A search over the biaxial strain in the (001) plane for a target mean nearest-neighbour distance of Ta2W2Mo (I4mm)

The target is a mean nearest-neighbour distance of 2.792 Å for Ta2W2Mo (I4mm), with a tolerance of 0.002 Å. The setting to be varied is the biaxial strain in the (001) plane. All runs use EAM in LAMMPS. Calculations are available only at the following settings: 0, +1, +2 and +3 %.

The search starts at +1 %, which gives 2.779 Å. So far the result is too low. It is known that stretching a crystal usually moves its atoms apart. The search therefore moves to +2 %. The value there is 2.791 Å. The target of 2.792 Å is thus met. The search required two runs.